Our goal is a density of states near the Fermi level of 0.840 states/eV per atom for AlCo (CsCl type), within 0.020 states/eV per atom, and the setting we can change is the thickness of a film with (110) faces. We find it by running PBE calculations in VASP 6.6.1. The crystal structures used here were relaxed beforehand with a different method, PBEsol. Only the following settings are open to us for calculations: 6, 8, 10 and 12 Å. Any answer must come from one of these.

We begin at 12 Å. This first run gives 0.509 states/eV per atom. A value that is too low at an extreme setting narrows the search a good deal: only the settings on one side are left. Following this, we move on to 10 Å. The calculation gives 0.592 states/eV per atom. The value moved toward the target without reaching it. The next run goes further, to 8 Å, and gives 0.708 states/eV per atom. The last step went the right way but not far enough, so the next run is at 6 Å, further on. It gives 0.845 states/eV per atom. That result lies within the tolerance, and we can stop here. The search took four runs.